Which of the sheets that contain sulfur comes closest to the target interlayer binding energy

We have been working through 11 sheets that contain sulfur to find one with an interlayer binding energy of 0.360 J/m², within 0.010 J/m², by calculating the interlayer binding energy of each candidate in turn with PBE+D3(BJ) in VASP 6.6.1. Earlier calculations have already given the layer spacing for every candidate, and these values are collected in the following table.

| candidate | form | layer spacing (Å) |
|---|---|---|
| NbS2 | parallel, S over a hollow | 5.9356 |
| ScGaS3 | parallel, S over S | 9.5747 |
| WSeS | parallel, Se over a hollow | 6.2134 |
| SiSeS | parallel, Se over S | 6.4990 |
| TaSeS | parallel, Se over Ta | 6.1507 |
| GaInSeS | parallel, Se over Ga | 8.0943 |
| SiSnCS | turned 180°, Sn over Sn | 7.0759 |
| Pt2TeS | turned 180°, S over Pt | 6.5941 |
| ScInTe2S | turned 180°, S over In | 9.6073 |
| InS | parallel, S over a hollow | 8.0663 |
| Bi2S3 | parallel, S over a deeper S | 9.1776 |

The selection was guided by the trend seen earlier for sheets that contain sulfur, in which a larger layer spacing mostly comes with a lower interlayer binding energy.

1. The first candidate was Pt2TeS, whose interlayer binding energy came out as 0.824 J/m².
2. With the value above the target, we moved to ScGaS3, whose layer spacing of 9.5747 Å is larger, and found 0.233 J/m².
3. Following a straight line through the previous two results, we looked for a layer spacing near 8.9342 Å. The best match left was Bi2S3, with 9.1776 Å, and it gave 0.343 J/m².
4. The result was too low. We therefore chose a candidate with a smaller layer spacing, InS with 8.0663 Å, and obtained 0.286 J/m².
5. With InS, the result moved away from the target instead of toward it, a reminder that the layer spacing does not decide everything. The search continued. Since the value lay below the target, the next candidate was SiSnCS, which has a smaller layer spacing of 7.0759 Å, and its calculation returned 0.360 J/m².

This is the crystal that was sought, so the search ended here after five runs.